### Search over biaxial strain in the (0001) plane for a target minimum direct gap of AlSb (wurtzite)

Runs with G0W0@PBE in ABINIT 10.8.3 were carried out on AlSb (wurtzite) to find the biaxial strain in the (0001) plane that gives a minimum direct gap of 1.20 eV, within 0.03 eV. All calculations were performed on structures previously relaxed with PBEsol. Only the settings 0, +0.8, +1.6 and +2.4 % are available for the runs.

A first run was made at 0 %, giving 1.52 eV. Since the first run, at an extreme setting, gave a value that was too high, the settings on one side only are left. The next run is made with +0.8 %, giving 1.39 eV.

The linear estimate based on the last two runs is about +1.97 %. Since +1.6 % is the nearest available setting, it was chosen, giving 1.21 eV. This agrees with the target of 1.20 eV within the tolerance. The search is therefore completed, after three runs.